Which biaxial strain in the (001) plane brings the mean nearest-neighbour distance of TiMoSi4 (Amm2) to a set value

For TiMoSi4 (Amm2), the mean nearest-neighbour distance is to be brought to 2.54 Å, within 0.01 Å, by choosing the biaxial strain in the (001) plane. Calculations with PET-MAD-S 1.6 in UPET 0.3.1 at different settings settle the question. Calculations are available only at 0, +1, +2 and +3 %, so the answer has to be chosen from among these settings.

The search opens with a run at 0 %, which gives 2.49 Å. The result up to now is too low. It is known that stretching a crystal usually moves its atoms apart, so the setting should be changed in that sense, and we therefore try +2 %, obtaining 2.52 Å. Taking the last two runs as points on a straight line puts the target at roughly +3.3 %. Running at +3 %, as near to that as the settings allow, gives 2.54 Å. This meets the target of 2.54 Å within the tolerance, which ends the search.